To find a longitudinal speed of sound of 3.661 km/s within 0.060 km/s among 12 crystals that contain cadmium, the candidates are calculated one by one with PET-OMat-S in UPET.

The candidates and their known mean atomic mass are listed in the table below.

\begin{tabular}{lrr}
\hline
candidate & structure & mean atomic mass (u) \\
\hline
Mg2Zn2Cd4Te5Se3 & Pm & 94.00 \\
ZnCd3S4 & P-43m & 66.36 \\
TaCd3 & Cu3Au type & 129.55 \\
PrCdAu & P6\_3/mmc & 150.10 \\
Mg2Cd4Te3S3 & P3m1 & 81.44 \\
MgCdHg3S5 & Imm2 & 89.88 \\
CdAg2SnTe2Se2 & Aem2 & 107.50 \\
MgZn2CdSe2S2 & P2 & 61.19 \\
MgCdHg3Te5 & Imm2 & 137.65 \\
Cd3Hg3TeS5 & P3m1 & 102.24 \\
MgCdGe2As4 & I-4 & 72.71 \\
CdPbAsP & Cc & 106.38 \\
\hline
\end{tabular}

For crystals that contain cadmium, earlier results indicate that the mean atomic mass and the longitudinal speed of sound mostly move in opposite directions: a higher mean atomic mass tends to accompany a smaller value of longitudinal speed of sound. The choice of candidates follows this.

For CdAg2SnTe2Se2, the first candidate, the calculation gives 3.051 km/s. This result is too low, so the next candidate has a lower mean atomic mass: MgCdGe2As4, with 72.71 u. It gives 4.263 km/s. The last two results, joined by a straight line, point to a mean atomic mass of about 89.99 u. MgCdHg3S5, with 89.88 u, is the closest remaining candidate and gives 3.590 km/s. Too low a value calls for a lower mean atomic mass, so Mg2Cd4Te3S3 (81.44 u) follows. It gives 3.667 km/s. This crystal matches the target 3.661 km/s, so the search stops here after four runs.